The aim is to find which of 11 crystals that contain strontium has a density of states near the Fermi level of 0.303 states/eV per atom to within 0.020 states/eV per atom. Candidates are taken one at a time and calculated with PBEsol in CP2K. For each candidate, the volume per atom from earlier calculations is listed here.

```
candidate	volume per atom (Å³)
Sr2MgReS6 (Fm-3m)	21.9
SrCaNb2O6 (P4/mmm)	13.0
Sr2Pd4SbAs2P (P4mm)	20.2
Sr2PdS3 (Immm)	23.4
Sr2NbAsO6 (P4/mmm)	13.4
SrSn (Cmcm)	35.1
Sr2ZnPt (R3m)	32.4
KSrNbBiO6 (F-43m)	14.8
SrPbO3 (cubic perovskite)	15.9
Sr2Ti2Bi2OF2 (I4/mmm)	20.4
SrPtSn3 (I4mm)	26.9
```

Earlier results for crystals that contain strontium show that those with a larger volume per atom mostly also have a higher density of states near the Fermi level. We used this to guide the choice of candidates.

1. The search begins with KSrNbBiO6. Its density of states near the Fermi level is 0.176 states/eV per atom.
2. The last result falls short, so we go to Sr2Ti2Bi2OF2, where the volume per atom is larger (20.4 Å³). The calculation gives 0.377 states/eV per atom.
3. A linear estimate from the last two results gives a volume per atom of about 18.3 Å³. The closest remaining candidate is Sr2Pd4SbAs2P, at 20.2 Å³. It gives 0.425 states/eV per atom.
4. With Sr2Pd4SbAs2P the value went the wrong way, contrary to the rule of thumb. This shows that the volume per atom alone does not decide the result, and the search goes on. Since the value is too high, the next choice is SrPbO3, with a smaller volume per atom of 15.9 Å³. Its result is 0.309 states/eV per atom.

Since this crystal meets the target, we stop here.